**Locating the pressure at which AlIn2Sb2As (Imm2) attains a target volume per atom**

The aim is to find the pressure at which the volume per atom of AlIn2Sb2As (Imm2) reaches 29.46 Å³, within 0.10 Å³. This is determined by a series of PET-OMAD-S calculations in UPET 0.3.1. Calculations are available only at the following settings: 0, 1.5, 3 and 4.5 GPa.

The first run, at 4.5 GPa, gives 27.99 Å³.

So far the value is too low. It is known that pressure lowers the volume per atom. The search therefore moves to 3 GPa, and the result is 28.66 Å³.

Drawing a straight line through the two most recent points, one expects the target at roughly 1.2 GPa. The run at 1.5 GPa, the nearest available setting, gives 29.41 Å³.

This agrees with the target of 29.46 Å³ within the tolerance, and the search ends after three runs.